At which pressure does the lattice parameter b of ReMoTe2S2 (Pm) reach 3.224 Å, within 0.003 Å? Calculations with PBE+D3(BJ) in VASP answer this. Runs are possible only at 0, 2, 4 and 8 GPa.

The search begins with a run at 0 GPa, which gives 3.242 Å. So far the result is too high. Since pressure usually shortens the lattice parameters, the next run uses 4 GPa. The result is 3.204 Å. Drawing a straight line through the last two results gives about 1.9 GPa. The nearest setting we can use is 2 GPa. There the value is 3.222 Å. This falls within the tolerance of the target value, 3.224 Å. The search ends after three runs.